Matching a set minimum optical phonon frequency: survey of crystals of space group P3m1

The task is to find which of 15 crystals of space group P3m1 has a minimum optical phonon frequency of 176 cm⁻¹, to within 5 cm⁻¹. The minimum optical phonon frequency is calculated for one candidate at a time with PBE+D4 in CP2K.

Values of mean nearest-neighbour distance from earlier calculations are available for all candidates and are given here.

| candidate | mean nearest-neighbour distance (Å) |
|---|---|
| Al4TeSe2S | 2.4744 |
| AlIn2AsP2 | 2.4957 |
| Al2SbP | 2.4462 |
| ZnCdSeS | 2.4227 |
| GaBPN | 1.7773 |
| Zn3HgSe2S2 | 2.4176 |
| AlIn2Sb2P | 2.5958 |
| AlBSbAs | 2.2380 |
| AlIn2AsN2 | 2.1353 |
| In3SbP2 | 2.6018 |
| In2SbAs | 2.7067 |
| AlBBiAs | 2.2606 |
| GaBAsN | 1.8037 |
| Al2SbAs | 2.5186 |
| Hg2PCl | 2.5661 |

Among crystals of space group P3m1, a larger mean nearest-neighbour distance has generally gone with a lower minimum optical phonon frequency in earlier results, and the search is steered accordingly. First candidate: In3SbP2, giving a minimum optical phonon frequency of 32 cm⁻¹. Next comes GaBPN, chosen for its smaller mean nearest-neighbour distance of 1.7773 Å because the last result was too low, and it yields 179 cm⁻¹. That matches the target of 176 cm⁻¹, so this is the crystal being looked for.